## Screening of crystals that contain beryllium by density

Among 12 crystals that contain beryllium, a crystal with a density of 3.348 g/cm³, to within 0.090 g/cm³, was sought. Candidates were calculated one after another with PBE, using GPAW 26.7.0. The table below gives the known mean atomic mass of each candidate.

\begin{tabular}{lrr}
\hline
candidate & structure & mean atomic mass (u) \\
\hline
BeTe & zinc blende & 68 \\
CaBe2As2 & P-3m1 & 42 \\
ZnBeS2 & P-4m2 & 35 \\
YBe2N2Cl & P-6m2 & 28 \\
LiBe2SiGe & P4/nmm & 25 \\
Be2SeS & P-4m2 & 32 \\
La2Be3As3P & Amm2 & 62 \\
BeSiN2 & P-6m2 & 16 \\
BeH2 & P3\_121 & 4 \\
Be2Cd2TeS3 & P3m1 & 58 \\
BeCd2Te2Se & I-4m2 & 95 \\
La2Be3As2P2 & Amm2 & 57 \\
\hline
\end{tabular}

For crystals that contain beryllium, previous results indicated that the mean atomic mass and the density mostly rose together, those with a higher mean atomic mass having a higher density. This informed the selection.

The first candidate was La2Be3As2P2, whose density came out as 4.084 g/cm³. To lower the result, a candidate with a lower mean atomic mass was selected, namely CaBe2As2 (42 u). It gave 3.858 g/cm³. By a linear estimate from the two latest results, the target corresponds to a mean atomic mass of about 8 u. The closest remaining candidate, BeH2 at 4 u, yielded 0.780 g/cm³. A straight line through the last two results put the target at a mean atomic mass of about 36 u. Of the candidates left, ZnBeS2 came nearest, at 35 u, and it gave 3.337 g/cm³. The value agreed with the target of 3.348 g/cm³, so this crystal was taken as the one sought.